For SiS2 (Ibam), the aim is a minimum direct gap of 3.00 eV, within 0.01 eV. The question is what biaxial strain in the (100) plane gets there, and PBE+D3(BJ) calculations in Quantum ESPRESSO answer it. Not every setting is open to calculation. Runs can be carried out at -2.4, -1.2, 0, +1.2 and +2.4 % only.

The first run, at +2.4 %, gives 3.05 eV. With the first run at a limit of the range and its value too high, the remaining candidates all lie on one side. Trying +1.2 % next gives 3.01 eV. That meets the target within the tolerance, so no further runs are needed.